## Volume per atom across crystals that contain platinum

I used PBEsol in VASP 6.6.1 to find which of 11 crystals that contain platinum reaches a volume per atom of 24.63 Å³. The tolerance was 0.50 Å³, and each run covered one candidate. Each candidate's mean atomic mass is already available. I list them below.

| candidate | mean atomic mass (u) |
|---|---|
| Y5Pt2Bi (I4/mcm) | 130.5 |
| NbPt (Pmma) | 144.0 |
| Ni2PtIrSi2Ge2 (Pm) | 88.3 |
| GdPtBi (half-Heusler) | 187.1 |
| Co3PtSi4 (R3) | 60.5 |
| Pt2MoSi3 (Pmc2_1) | 95.1 |
| MnNi9PtRu (P4mm) | 73.3 |
| Zn3PtSiS2 (R-3m) | 69.1 |
| PtSb (P6_3/mmc) | 158.4 |
| CuPtGe2 (Pnnm) | 101.0 |
| FeNi2Pt (Pmmm) | 92.1 |

Earlier results for crystals that contain platinum show that those with a higher mean atomic mass mostly have a larger volume per atom. I used that to choose among the candidates.

1. MnNi9PtRu came first. Its volume per atom is 11.19 Å³.
2. That is too low. So the next candidate has a higher mean atomic mass: GdPtBi, at 187.1 u. It gives 24.90 Å³.

So this is the crystal that meets 24.63 Å³.